How to find the biaxial strain in the (001) plane that gives Zn2Be2Te3S (Cm) a wanted volume per atom

Using AM05 in SIESTA 5.4.2, we calculate the volume per atom of Zn2Be2Te3S (Cm) at several settings of the biaxial strain in the (001) plane, looking for the one that gives 23.9 Å³ within 0.1 Å³. Runs are available at 0, +1, +2 and +3 % and at no other settings.

Starting at 0 %, the calculation returns 23.0 Å³.

A value that is too low can be corrected with some basic physics: stretching a crystal usually gives it more volume. So we move to +1 %. This gives 23.3 Å³.

The straight line through our last two points crosses the target near +3.0 %. Running at +3 %, the closest setting, gives 23.9 Å³.

This is within the tolerance of the target, so the search ends here after three runs.